Screening crystals that contain silver by minimum direct gap

Question: which of these 16 crystals that contain silver reaches a minimum direct gap of 1.62 eV, within 0.09 eV? We answer it with revTPSS in VASP, one candidate per run. The structures used here come from an earlier relaxation with PBEsol, which is another method. Below is the mean atomic mass of each candidate. These values are already known.

\begin{tabular}{lr}
\hline
candidate & mean atomic mass (u) \\
\hline
ScAgF4 (P4/mmm) & 38.14 \\
AgI (wurtzite) & 117.39 \\
Rb2AgPO4 (P2\_1/m) & 46.72 \\
Rb2AgAsO4 (P2\_1/m) & 52.22 \\
MgAg6Cl8 (Fm-3m) & 63.67 \\
TaNbAg2O6 (R3) & 58.56 \\
Ag6HgCl8 (Fm-3m) & 75.43 \\
Ag4BN2Cl (P4/mmm) & 63.22 \\
GaAgSe2 (I-42d) & 83.88 \\
AgBiS2 (R-3m) & 95.24 \\
Rb2AgSbO4 (P2\_1/m) & 58.07 \\
Li3AgH8N4 (I-4) & 12.05 \\
AgNO3 (R3c) & 33.97 \\
Na4AgCl5 (Immm) & 37.71 \\
Ag2BiSbS4 (C2/m) & 84.34 \\
CsAgH2 (R-3m) & 60.70 \\
\hline
\end{tabular}

Among crystals that contain silver, the minimum direct gap is mostly smaller where the mean atomic mass is higher. This is known from earlier results. We choose candidates with it in mind.

First we calculate Rb2AgSbO4. Its minimum direct gap is 1.20 eV. The result is too low. Next comes a crystal with a lower mean atomic mass. We take Rb2AgAsO4 (52.22 u) and get 1.60 eV. The search ends here, after two runs. This is the crystal we looked for.